The density is calculated with r2SCAN in the unnamed plane-wave code for one candidate at a time, until one of 9 crystals that contain antimony gives 4.907 g/cm³ within 0.080 g/cm³. The mean atomic mass, already known for each candidate, is listed below.

```
candidate	mean atomic mass (u)
AlIn2BSb4 (Cm)	94.31
Li9BiSb2 (Immm)	42.91
Cs2Ca2SbAs (P4mm)	90.44
AlInSbP (P3m1)	73.63
Al2SbAs (P-4m2)	62.66
AlInSbAs (Pm)	84.62
Al5InSbAs3P2 (P1)	54.85
Bi4SbIO4 (C2/m)	114.86
GaB5Sb5As (Cm)	67.29
```

Among crystals that contain antimony, a higher mean atomic mass has mostly been found together with a higher density in earlier calculations, and the search is guided accordingly. A density of 4.485 g/cm³ is obtained for AlInSbP, the first candidate. This is too low, so a crystal with a higher mean atomic mass is taken next: AlInSbAs, with 84.62 u. It gives 4.894 g/cm³. With two runs made in total, this crystal is identified as the one sought.